We want to find the biaxial strain in its plane at which AlCl3 (single layer) has an ionisation energy of 8.87 eV, give or take 0.01 eV. To find it, we run HSE06@PBE calculations in GPAW. The structures used here come from an earlier relaxation with r2SCAN. The available settings are limited to -2, -1, 0, +1 and +2 %.

Starting at +2 %, the result is 9.00 eV. The first run already used a setting at one end of the range, and its result came out too high. That leaves only the settings on one side, so the next run uses +1 %, which gives 8.96 eV. The last two runs, joined by a straight line, put the target at roughly −1.3 %. At −1 %, the closest setting to that, the result is 8.84 eV. The target lies between the results at −1 % and +1 %, so we try 0 %, which lies between them. It gives 8.91 eV. Here the search finds no suitable setting. Neighbours −1 % and 0 % give results on either side of 8.87 eV, and both are outside the tolerance. The best we can do is −1 %, at 8.84 eV. Interpolating in a straight line between the two results, the target would be reached at about −0.6 %.